Screening films with (11-20) faces that contain tungsten for a desired density of states near the Fermi level

The question considered here is which of 12 films with (11-20) faces that contain tungsten reaches a density of states near the Fermi level of 1.122 states/eV per atom to within 0.030 states/eV per atom. Calculations in the unnamed code with PBEsol address it, candidate by candidate.

Earlier calculations provide the mean nearest-neighbour distance for every candidate. These values are collected below.

```
candidate,crystal structure,film,mean nearest-neighbour distance (Å)
TaWMoP3(11-20),P3m1,4.8 Å,2.4193
NbWCN(11-20),P3m1,8.7 Å,2.1114
Ta2Nb3WC3(11-20),–,"9 Å, W at the surface",2.1160
W2Mo5B14(11-20),–,"11 Å, W at the surface",1.9403
WMoC(11-20),P3m1,7.6 Å,2.0596
Ti3Nb2W5C10(11-20),–,"8 Å, Nb at the surface",2.0922
WN(11-20),WC type,9.9 Å,2.1340
TiWPC(11-20),R3m,4.7 Å,2.1795
V3Al2WC2(11-20),P3m1,7.3 Å,2.1346
RuW(11-20),R-3m,5.5 Å,2.5911
W2CO(11-20),P3m1,8.8 Å,2.0056
CoW(11-20),WC type,5.4 Å,2.4463
```

Earlier results for films with (11-20) faces that contain tungsten show that those with a larger mean nearest-neighbour distance mostly also have a higher density of states near the Fermi level. This tendency guides the choice of candidates here. For Ta2Nb3WC3(11-20), the first crystal considered, the density of states near the Fermi level comes out as 0.743 states/eV per atom. To raise the result, a candidate with a larger mean nearest-neighbour distance is selected, namely TaWMoP3(11-20) (2.4193 Å). It yields 0.486 states/eV per atom. The result for TaWMoP3(11-20) moved away from the target, contrary to the rule of thumb, which shows that the mean nearest-neighbour distance is not the only factor. Since the result falls short of the target, the next candidate is chosen with a larger mean nearest-neighbour distance. This is RuW(11-20), with a mean nearest-neighbour distance of 2.5911 Å, and its calculation yields 1.142 states/eV per atom. The result matches the target of 1.122 states/eV per atom within the tolerance, so this crystal is identified as the one sought.